## Search over thickness of a hydrogen-capped film with (110) faces for a set ionisation energy in SiC (zinc blende)

This brief seeks the thickness of a hydrogen-capped film with (110) faces that brings the ionisation energy of SiC (zinc blende) to 5.23 eV within 0.01 eV, using LDA in VASP. Before the calculations, the structures were relaxed using PBE. No settings other than 6.2, 9.3, 12.4 and 15.5 Å are available for calculation.

The search starts at 15.5 Å, which gives 5.20 eV.

The search began at one end of the range, where the value came out too low. Moving to the only side left, 12.4 Å gives 5.21 eV.

Not yet far enough, so the search continues to 9.3 Å, which gives 5.23 eV.

That meets the target of 5.23 eV within the tolerance, and the search stops after three runs.